The task is to find, among 11 films with (001) faces, one with a work function of 4.83 eV within 0.03 eV. Candidates are calculated one by one with PBEsol in GPAW.

From earlier calculations, the candidates have the following values of mean nearest-neighbour distance:

| candidate | crystal structure | film | mean nearest-neighbour distance (Å) |
|---|---|---|---|
| BeAu(001) | P2_13 | 9.3 Å | 2.3896 |
| NiCu(001) | P4/nmm | 21.1 Å | 2.4537 |
| TiSiGe(001) | C2/c | 10.8 Å | 2.5512 |
| NbCrC2(001) | – | 9 Å, Cr at the surface | 2.0428 |
| Zn(001) | fcc | 3.8 Å | 2.7080 |
| NiIrGe(001) | P4/nmm | 12.2 Å | 2.4374 |
| CoPdSiGe(001) | P2_1 | 4.7 Å | 2.2927 |
| V3Si4As2(001) | C222 | 19.3 Å | 2.4473 |
| PtGe(001) | Pnma | 12.1 Å | 2.4851 |
| TiRu2WGe2(001) | – | 12 Å, W at the surface | 2.5839 |
| FeB(001) | Pnma | 7.9 Å | 1.9095 |

The search is guided by a trend seen in earlier results for films with (001) faces: where the mean nearest-neighbour distance is larger, the work function is mostly smaller. The first candidate is V3Si4As2(001), with a work function of 4.36 eV. The value is too low. With a smaller mean nearest-neighbour distance of 2.0428 Å, NbCrC2(001) is next and gives 4.73 eV. By a linear estimate, the target lies at a mean nearest-neighbour distance of about 1.9335 Å. The next candidate is FeB(001), nearest at 1.9095 Å, with a result of 4.85 eV. Its result meets the target of 4.83 eV within the tolerance, and the search among the crystals ends.